We sought the strain along [001] under uniaxial stress at which the volume per atom of GeSiC2 (P-4m2) reaches 11.152 Å³, within 0.005 Å³, using PET-MAD-S 1.6 calculations in UPET. Runs are available at -1, -0.5, 0, +0.5 and +1 % and at no other settings.

The first run, at 0 %, gives 11.125 Å³. Given that stretching a crystal usually gives it more volume, and that the value found so far is too low, the search continues at +0.5 %. The result there is 11.153 Å³. With 11.153 Å³ at +0.5 %, the target of 11.152 Å³ is reached. The search took two runs.